### Setting the Fermi velocity of PtSb (NiAs type) by biaxial strain in the (0001) plane

At what biaxial strain in the (0001) plane does the Fermi velocity of PtSb (NiAs type) reach 7.9 ×10⁵ m/s, within 0.1 ×10⁵ m/s? Calculations with PBE in SIESTA answer this. The available settings are -2, -1, 0, +1 and +2 %. No others can be computed.

A first calculation at 0 % gives 7.5 ×10⁵ m/s. This is too low. With a single run the direction is unknown, so we test −1 % and get 7.2 ×10⁵ m/s. A linear estimate from the last two points gives about +1.3 %. We run the closest available setting, +1 %, and get 7.7 ×10⁵ m/s. By a linear estimate, the target lies at about +1.8 %. The closest available setting is +2 %, and it gives 7.9 ×10⁵ m/s. The target is 7.9 ×10⁵ m/s, and this result lies within the tolerance. We stop here.